The target is a mean nearest-neighbour distance of 2.6857 Å for HfTiSi (P6_3/mmc), within 0.0020 Å, and the setting to be found is the biaxial strain in the (0001) plane. All runs use PBEsol in the unnamed plane-wave code. Runs are possible at -1.2, 0, +1.2 and +2.4 % and at no other setting.

The search begins at 0 %. The result is 2.6576 Å. With the result too low, the choice of the next setting follows from the fact that stretching a crystal usually moves its atoms apart. Running +1.2 % gives 2.6714 Å. A straight line through the last two runs reaches the target at about +2.4 %. The nearest available setting is +2.4 %, which gives 2.6857 Å. The value falls within the tolerance of the target, which completes the search in three runs.